The target is a strain normal to the plane of 0.968 % for SiO2 (P6_222), with an accepted deviation of 0.200 %. The required biaxial strain in the (10-10) plane is found from a series of non-SCC DFTB calculations in DFTB+ 25.1. Runs are possible at the following settings only: -2, -1, +1 and +2 %.

At +1 %, a value of -1.107 % is obtained in the first run. The value obtained so far is too low. Since a crystal that is stretched in a plane usually gets thinner across it, the next run is made with -2 %, which gives 2.201 %. The last two runs are joined by a straight line, which meets the target at roughly -0.9 %. A run at -1 %, the nearest available setting, yields 1.099 %. With this result inside the tolerance, the search is complete after three runs.

The runs are summarized in the following table in chronological order.

| strain (%) | normal strain (%) |
|---|---|
| 1 | -1.107 |
| -2 | 2.201 |
| -1 | 1.099 |